Target for BN (P6_3/mmc): a minimum direct gap of 5.17 eV, within 0.01 eV. I vary the strain along [1-100] under uniaxial stress and calculate each setting with G0W0@PBE in VASP. Structure relaxation was done earlier, with rev-vdW-DF2. My calculations are restricted to -1.5, 0, +1.5 and +3 %, so the answer has to come from those runs.

I start at 0 %, which gives 5.11 eV. Too low. With a single run I cannot tell the direction, so I make a second run at +1.5 %, which gives 5.03 eV. Taking the last two points as a straight line puts the target at roughly -1.1 %, so I go to -1.5 %, the nearest setting. It gives 5.17 eV. The result matches the target of 5.17 eV closely enough, so I end the search.